To find which of 12 indium-doped crystals that contain molybdenum reaches a substitution energy of 1.111 eV, to within 0.100 eV, the candidates go through PBEsol calculations in the unnamed code one at a time. Earlier calculations supply one number per candidate, the distance to the site's neighbours:

| candidate | crystal structure | defect | mean distance to neighbours (Å) |
|---|---|---|---|
| TaMo3N4 | P-3m1 | In-doped, cell of 32 atoms | 2.3405 |
| Al8Mo3 | C2/m | In-doped, cell of 33 atoms | 2.8170 |
| TiNb2MoSi8 | C222 | In-doped, cell of 24 atoms | 2.8825 |
| MoP | WC type | In-doped, cell of 36 atoms | 2.5800 |
| MoSiSn | P3_212 | In-doped, cell of 27 atoms | 2.7985 |
| Al5Mo | P6_322 | In-doped, cell of 36 atoms | 2.8332 |
| MoN | P6_3mc | In-doped, cell of 32 atoms | 2.2931 |
| W2MoSi5Ge | Cm | In-doped, cell of 36 atoms | 2.7046 |
| TaMoN2 | P-6 | In-doped, cell of 36 atoms | 2.2378 |
| Mo3Ge | Pm-3n | In-doped, cell of 32 atoms | 2.8062 |
| MgMoO4 | C2/m | In-doped, cell of 24 atoms | 2.1502 |
| MoSi2 | P6_222 | In-doped, cell of 27 atoms | 2.6980 |

Within indium-doped crystals that contain molybdenum, earlier results link a larger distance to the site's neighbours to a lower substitution energy in most cases. That link steers the choice.

1. The first candidate is In-doped TaMo3N4, with a substitution energy of 3.182 eV.
2. The result is too high. Aiming lower, we pick a candidate with a larger distance to the site's neighbours, namely In-doped W2MoSi5Ge with 2.7046 Å, and obtain 1.623 eV.
3. A straight line through the last two results puts the target at a distance to the site's neighbours of about 2.8242 Å. Of the crystals left, In-doped Al8Mo3 comes nearest, at 2.8170 Å, and gives 1.118 eV.

This is the crystal the search was looking for, found after three runs.